For Si (Ia-3), we look for the pressure at which the density comes to 2.84 g/cm³, allowing a deviation of 0.02 g/cm³. Each run uses PBEsol in the unnamed code. Calculations are available only at the following settings: -2, -1, 0, 0.3, 0.7, 1.5, 3, 5 and 10 GPa.

Starting at -2 GPa, the calculation yields 2.53 g/cm³. Physics tells us that pressure raises the density. With the current value too low, the search moves to 0 GPa, which gives 2.59 g/cm³. A straight line through the last two runs reaches the target at about 8.33 GPa. The nearest available setting is 10 GPa, which gives 2.84 g/cm³. That value lies close enough to the target of 2.84 g/cm³, and the search stops after three runs.